### Finding the share of Sr replaced by Ca that gives Sr6GeSnO2 (P4/mmm) a chosen Debye temperature

At which share of Sr replaced by Ca does the Debye temperature of Sr6GeSnO2 (P4/mmm) come to 278.79 K, within 10.00 K? Calculations with SevenNet-0 in SevenNet 0.13.0 answer this. Runs are available only at the following settings: 16.7, 66.7, 83.3 and 100 %.

The search starts at 66.7 %, which gives 309.87 K. The value is above the target, and a single run cannot tell the direction. A second run at 83.3 % gives 332.57 K. The last step went the wrong way, so the next run is at 16.7 %, on the other side. It gives 251.31 K. Here the search runs out of settings. The result for 16.7 % and the result for 66.7 % sit on either side of 278.79 K, but neither is within the tolerance. Of the two, 16.7 % comes closest with 251.31 K. Joining the two results with a straight line reaches 278.79 K near 40 %.